Goal: an elastic constant C12 of 27.8 GPa, within 4.0 GPa, among 11 crystals of three elements. One candidate per run, calculated with PET-MAD-S 1.6+D3(BJ) in UPET.

The table lists the mean nearest-neighbour distance for each candidate, taken from earlier calculations.

| candidate | structure | mean nearest-neighbour distance (Å) |
|---|---|---|
| HfNF | half-Heusler | 2.22 |
| AlGa4As5 | I-4 | 2.44 |
| LiSbS2 | P-3m1 | 2.70 |
| AlGaTe2 | P3m1 | 2.57 |
| Ga6As5P | P3m1 | 2.42 |
| GeSnTe4 | I-4 | 2.62 |
| AlGa4P5 | R3m | 2.35 |
| GaBN2 | P-6m2 | 1.69 |
| Al8As5P3 | R3m | 2.40 |
| Cd6SeS5 | P3m1 | 2.54 |
| In2SbP | P-4m2 | 2.64 |

In earlier results on crystals of three elements, mean nearest-neighbour distances and elastic constants C12 mostly move in opposite directions, a larger mean nearest-neighbour distance going with a lower elastic constant C12. The search relies on this. The search starts with AlGa4P5, whose elastic constant C12 comes out as 48.5 GPa. This is too high, so the next candidate has a larger mean nearest-neighbour distance: Al8As5P3, with 2.40 Å. It gives 45.8 GPa. Since the value is too high, the next candidate is AlGa4As5, whose mean nearest-neighbour distance is larger (2.44 Å). Result: 40.2 GPa. Next, with a larger mean nearest-neighbour distance: Cd6SeS5 (2.54 Å), giving 54.4 GPa. Against the rule of thumb, Cd6SeS5 moved the result away from the target. Mean nearest-neighbour distance alone does not decide, and the search goes on. Since the value is too high, the next candidate is In2SbP, whose mean nearest-neighbour distance is larger (2.64 Å). Result: 26.9 GPa. This crystal is the match, found after five runs.